The task is to find, among 10 crystals that contain gallium, a crystal whose effective electron mass is 0.19 mₑ to within 0.01 mₑ. Each candidate is calculated separately using SIESTA with optB88-vdW. Before choosing, I collected the minimum direct gap of each candidate from earlier calculations, as shown in the following table.

\begin{tabular}{lrr}
\hline
candidate & structure & minimum direct gap (eV) \\
\hline
AlGaInP3 & P3m1 & 0.769 \\
GaAlP2 & P-4m2 & 1.742 \\
GaAgO2 & R-3m & 1.557 \\
GaInS2 & P-6m2 & 0.711 \\
ScGa2N3 & I-4m2 & 2.267 \\
AlGa2AsP2 & P3m1 & 1.052 \\
AlGa2P3 & P6\_3mc & 1.495 \\
Ga2In2Se3S & P3m1 & 0.311 \\
ZnGa4CdO8 & F-43m & 1.863 \\
Ga3InSe2S2 & P3m1 & 0.655 \\
\hline
\end{tabular}

Earlier results for crystals that contain gallium indicate that the effective electron mass tends to be larger when the minimum direct gap is larger, so I chose candidates with this in mind.

I started with Ga2In2Se3S. Its effective electron mass comes out as 0.07 mₑ. Since the result is too low, I moved to AlGa2AsP2, whose minimum direct gap is larger at 1.052 eV. The result is 0.09 mₑ. The value is too low. So the next pick is ZnGa4CdO8, whose minimum direct gap is larger, at 1.863 eV. It gives 0.20 mₑ. This crystal meets the target of 0.19 mₑ, and I stopped the search here.